MoTeS (Cm): adjusting the strain along [001] under uniaxial stress to reach a set band gap

Suppose we need MoTeS (Cm) with a band gap of 0.598 eV, within 0.010 eV. Which strain along [001] under uniaxial stress achieves this? Calculations with PBE+D3(BJ) in VASP will tell. Calculations are available only at the following settings: 0, +1.5, +3 and +4.5 %.

We begin at 0 % and obtain 0.684 eV. Here the first result is too high, and it came from an extreme setting. That leaves settings on one side only. Taking +3 % next, we obtain 0.514 eV. Drawing a straight line through the last two points gives an estimate of about +1.5 %. We run the nearest setting, +1.5 %, and get 0.604 eV. We have reached the target of 0.598 eV within the tolerance, so we stop.

Below, the runs just described are set out in the order they were performed.

```
strain (%)  band gap (eV)
0                   0.684
3                   0.514
1.5                 0.604
```